We want to find the pressure at which SeS2 (C2) has a lattice parameter b of 4.0192 Å, give or take 0.0200 Å. To find it, we run PBE+D3(BJ) calculations in VASP. The available settings are limited to 0, 1, 2 and 4 GPa.

We start at 4 GPa and get 3.8619 Å.

Our current value is too low, and pressure usually shortens the lattice parameters. The search therefore moves to 2 GPa, which gives 4.0229 Å. The result falls within the tolerance, so the search is finished after two runs.